**Screening crystals of two elements by minimum direct gap**

Using GPAW 26.7.0 with HSE06@PBE, we calculate the minimum direct gap of 12 crystals of two elements, one at a time, looking for a value of 3.47 eV within 0.30 eV. Structural relaxation was done beforehand, with PBEsol. For every candidate, the mean atomic mass is already known and is given in the following table.

<table>
<tr><th>candidate</th><th>structure</th><th>mean atomic mass (u)</th></tr>
<tr><td>Al2Se3</td><td>P6_1</td><td>58.18</td></tr>
<tr><td>SnS2</td><td>P6_222</td><td>60.94</td></tr>
<tr><td>SiO2</td><td>Ama2</td><td>20.03</td></tr>
<tr><td>MgO</td><td>rock salt</td><td>20.15</td></tr>
<tr><td>Y2O3</td><td>P-3m1</td><td>45.16</td></tr>
<tr><td>SbF3</td><td>Pnma</td><td>44.69</td></tr>
<tr><td>BN</td><td>wurtzite</td><td>12.41</td></tr>
<tr><td>Te8S</td><td>C2</td><td>116.98</td></tr>
<tr><td>ZrO2</td><td>P4_2/mnm</td><td>41.07</td></tr>
<tr><td>SnF2</td><td>rutile</td><td>52.24</td></tr>
<tr><td>Ta3N5</td><td>Cmcm</td><td>76.61</td></tr>
<tr><td>Si7Sn5</td><td>Cm</td><td>65.85</td></tr>
</table>

Previous work on crystals of two elements shows that a higher mean atomic mass mostly comes with a smaller minimum direct gap, which gives us a sensible order in which to try the candidates.

Our first candidate, MgO, gives 6.47 eV.

This is too high, so the next candidate should have a higher mean atomic mass: Y2O3, with 45.16 u. It gives 6.37 eV.

To bring the value down, we pick a crystal with a higher mean atomic mass: Ta3N5, at 76.61 u. This gives 2.64 eV.

The last two results, joined by a straight line, point to a mean atomic mass near 69.61 u. We therefore try Si7Sn5 (65.85 u), the nearest remaining candidate, and obtain 0.84 eV.

The rule of thumb fails here: Si7Sn5 lies further from the target than before. The mean atomic mass is not all that counts, and the search continues. To bring the value up, we pick a crystal with a lower mean atomic mass: SnF2, at 52.24 u. This gives 3.66 eV.

This crystal meets the requirement, so no further candidates need to be checked.